Take ZnHgSe2 (P3m1). We change its biaxial strain in the (10-10) plane until the mean nearest-neighbour distance is 2.491 Å, within 0.001 Å. The calculations are r2SCAN, done in GPAW. There are runs at -1.6, -0.8, 0, +0.8 and +1.6 %. Those are the only settings we can use.

First try: +1.6 %. That gives 2.521 Å.

The value came out too high. What we know is that stretching a crystal usually moves its atoms apart. So +0.8 % is the sensible next step. It gives 2.514 Å.

A linear estimate from the last two points puts the target near -1.83 %. We run at -1.6 %, the closest available setting. That gives 2.491 Å.

That is close enough to the target. The search took three runs.